# Adjusting the pressure until Al2CuAuSe4 (I-4) has the wanted volume per atom

The task is to find the pressure at which Al2CuAuSe4 (I-4) has a volume per atom of 23.231 Å³, within 0.060 Å³. I use MACE-MPA-0 calculations in MACE for it. I can run the calculations at 0, 1, 2 and 4 GPa and at no other settings.

At 0 GPa, the first run comes out at 23.610 Å³. The value so far is too high. Since pressure lowers the volume per atom, I move to 1 GPa, which gives 23.245 Å³. That result is close enough to 23.231 Å³, and the search ends after two runs.